## Finding the biaxial strain in the (001) plane at which Ga2AsP (Pmn2_1) reaches a given strain normal to the plane

Consider Ga2AsP (Pmn2_1). Calculations with PET-OMat-S in UPET are used to find the biaxial strain in the (001) plane at which its strain normal to the plane equals -0.96 %, to within 0.20 %. Only the settings -2, -1, +1 and +2 % are open to calculation, so the search proceeds over this list alone.

We begin at -2 % and obtain 1.70 %. At this stage the value is too high. It is known that a crystal that is stretched in a plane usually gets thinner across it, and so the setting -1 % should bring the value closer to the target. The run gives 0.86 %. A linear estimate from the last two points puts the target at roughly +1.2 %, so the next run is at +1 %, the nearest setting we can use. It yields -0.88 %. The result is within the tolerance of the target, so we stop here, having made three runs.